This entry searches for the biaxial strain in the (100) plane at which Si3Ge2SnC2 (Pmm2) has a volume per atom of 15.77 Å³, within 0.05 Å³. All runs use PBEsol in VASP 6.6.1. Runs are available only at -2.4, -1.2, 0, +1.2 and +2.4 %.

At 0 %, the first run gives 16.22 Å³. The value is too high, and stretching a crystal usually gives it more volume. So -1.2 % comes next. It gives 15.97 Å³.

By a straight line through the last two results, the target lies near -2.2 %. So the next run is at -2.4 %. It gives 15.77 Å³. This meets the target of 15.77 Å³. No further runs.